Which of the films with (100) faces comes closest to the target ionisation energy

We set out to find which of 12 films with (100) faces has an ionisation energy of 7.8 eV, within 0.1 eV, calculating the ionisation energy with HSE06@PBE in GPAW for one candidate at a time. Structural relaxation had already been carried out with PBE before these values were calculated. For each of the candidates, the band gap is available from previous calculations, as shown below.

\begin{tabular}{lrrr}
\hline
candidate & crystal structure & film & band gap (eV) \\
\hline
MgF2(100) & rutile & 4.7 Å & 8.574 \\
Si5Ge(100) & Imm2 & 3.9 Å, H-capped & 2.870 \\
Na3HF2(100) & C2/m & 5.0 Å & 4.143 \\
LiSiNO(100) & Pca2\_1 & 5.2 Å & 4.745 \\
Zn3SO2(100) & Imm2 & 7.0 Å & 3.235 \\
InAlN2(100) & Pna2\_1 & 5.8 Å & 2.262 \\
YTaO4(100) & I-4m2 & 8.0 Å & 5.406 \\
LiGeBO4(100) & I-4 & 6.8 Å & 5.070 \\
BiSbSe3(100) & Pnma & 5.8 Å & 1.454 \\
GaInTeSe(100) & C2 & 4.2 Å & 1.926 \\
MgGeN2(100) & Pna2\_1 & 11.1 Å & 2.493 \\
GaInAsP(100) & Pmn2\_1 & 4.1 Å & 2.404 \\
\hline
\end{tabular}

Within films with (100) faces, earlier results show the band gap and the ionisation energy rising together for the most part, with a larger band gap mostly meaning a higher ionisation energy, and this informed the order of the search.

For BiSbSe3(100), the first candidate, the ionisation energy turned out to be 5.7 eV. The result was too low. We therefore chose a candidate with a larger band gap, Na3HF2(100) with 4.143 eV, and obtained 5.1 eV. Against our expectation, Na3HF2(100) took us further from the target, which shows that the band gap is not the only factor involved. The search went on nonetheless. With the value below the target, we moved to MgF2(100), whose band gap of 8.574 eV is larger, and found 11.3 eV. A linear estimate from the latest two points places the target at a band gap of about 6.073 eV, and YTaO4(100), whose band gap of 5.406 eV is closest among those left, gave 7.8 eV. The search therefore stopped with this crystal as the one being looked for.